The question in this part is which of 15 crystals that contain tungsten has an effective hole mass of 0.96 mₑ, within 0.02 mₑ, where the effective hole mass is calculated for one candidate at a time with r2SCAN+D3(BJ) in VASP 6.6.1.

The following table summarises the band gap of each candidate as known from earlier calculations.

```
candidate     structure  band gap (eV)
WMoSe2S2          P-3m1           0.57
W3Se2S4              Cm           1.12
WSeS                 Pm           1.03
WMoTeS3              Cm           0.80
WMoSe4             C2/m           1.03
W2Mo2Se7S            Pm           0.99
WMoSe4             Pmma           0.99
W2MoSe3S3            Cm           1.11
W2Mo2TeSe7           Pm           0.94
W2Mo2Te3Se4S         Pm           0.81
WMoTe4               Cm           0.97
WMo3Se2S6            Pm           0.97
WSeS             P6_3mc           1.05
W3MoTeSe3S4          Pm           0.74
W2TeSe2S             Cm           0.96
```

Earlier results for crystals that contain tungsten show that those with a larger band gap mostly have a smaller effective hole mass, and this trend was used to guide the choice of candidates.

The first candidate is WSeS (P6_3mc), whose effective hole mass comes out as 0.71 mₑ.

Since the result is too low, I chose a crystal with a smaller band gap next, namely W2Mo2Te3Se4S (0.81 eV), and it gives 1.09 mₑ.

Drawing a straight line through the last two results, the target would be reached at a band gap of about 0.89 eV, so the nearest remaining candidate, W2Mo2TeSe7 (0.94 eV), was calculated next and gives 0.95 mₑ.

This value is sufficiently close to the target, so this crystal is the one the search was aiming for.